We determine, with PBEsol calculations in VASP 6.6.1, the pressure that brings the Poisson's ratio of RbF (rock salt) to 0.3210 within 0.0020. The available settings are limited to 0, 1, 2 and 3 GPa.

At 0 GPa, the first run yields 0.2877.

Settings on only one side remain after the first run, at an extreme setting, returned a value that is too low. Running 1 GPa next gives 0.3056.

A linear estimate from the last two runs places the target near 1.9 GPa. The closest setting that can be run is 2 GPa, and it gives 0.3211.

This run is within the tolerance, and the search concludes after three runs.

The table below lists all runs described above, in the order in which they were performed.

| pressure (GPa) | Poisson's ratio |
|---|---|
| 0 | 0.2877 |
| 1 | 0.3056 |
| 2 | 0.3211 |